Finding the pressure that gives LiPbN (P4_2/mmc) a chosen volume per atom

Here the pressure serves as the setting to be tuned. The goal is a volume per atom of 16.93 Å³ for LiPbN (P4_2/mmc), within 0.07 Å³, as calculated with PBE in the unnamed plane-wave code. The search is restricted to 0, 1.5, 3, 4.5 and 6 GPa, since runs are possible at these settings alone.

A first calculation is made at 0 GPa. It yields 17.32 Å³. It is known that pressure lowers the volume per atom. With the current value too high, this fixes the side on which the next setting lies. The run at 3 GPa gave 16.52 Å³. A linear estimate puts the target at roughly 1.5 GPa. The nearest setting, 1.5 GPa, gives 16.90 Å³. The result meets the target of 16.93 Å³ within the tolerance. No further run is needed, and the search ends after three runs.